### Finding the biaxial strain in the (001) plane at which Pt2SiGe (Pmc2_1) reaches a target volume per atom

The question for Pt2SiGe (Pmc2_1) is this: at which biaxial strain in the (001) plane does its volume per atom come to 15.76 Å³, within 0.04 Å³? Calculations with MACE-MPA-0 in MACE 0.3.16 will tell us. We should keep in mind that runs are possible only at -3, -1.5, 0, +1.5 and +3 %.

We begin at 0 %, where the calculation yields 15.96 Å³.

We know that stretching a crystal usually gives it more volume. With the current value too high, this points us toward -1.5 %, and the run there gives 15.77 Å³.

That falls within the tolerance, so no further runs are needed, and the search is complete after two runs.